## Search among crystals that contain hafnium for a given formation energy

The 8 candidates are crystals that contain hafnium, and the aim is a formation energy of −0.450 eV/atom within 0.100 eV/atom. Calculations use LDA in VASP, one candidate per run. The candidates and their volume per atom, taken from earlier calculations:

| candidate | structure | volume per atom (Å³) |
|---|---|---|
| HfReSe2S2 | P-6m2 | 20.06 |
| Hf2NbIrO8 | Cmm2 | 11.58 |
| HfRhBi | half-Heusler | 20.84 |
| Ba2Ca2Hf3TiO12 | P-4 | 12.78 |
| HfAg3C | Pm-3m | 15.37 |
| MgHfBi2 | R-3m | 25.91 |
| Sr2HfRuO6 | P4/mcc | 12.36 |
| Zr2HfS6 | Immm | 19.25 |

The choice was guided by earlier results for crystals that contain hafnium: where the volume per atom is larger, the formation energy is mostly higher as well. A first calculation, for Hf2NbIrO8, gives −3.004 eV/atom. Below target, so the next candidate has a larger volume per atom: Zr2HfS6 at 19.25 Å³, giving −1.444 eV/atom. Since the last value falls short of the target, a candidate with a larger volume per atom is chosen. HfRhBi (20.84 Å³) gives −0.675 eV/atom. To bring the result up, MgHfBi2 is calculated next, with a larger volume per atom of 25.91 Å³. It gives −0.130 eV/atom. Result of the search: no match. The volume per atom of the wanted crystal is bounded by the results so far and by the search rule to the range from 20.84 Å³ to 25.91 Å³. The untried candidates include no crystal in this range. The closest value, −0.675 eV/atom, was obtained for HfRhBi.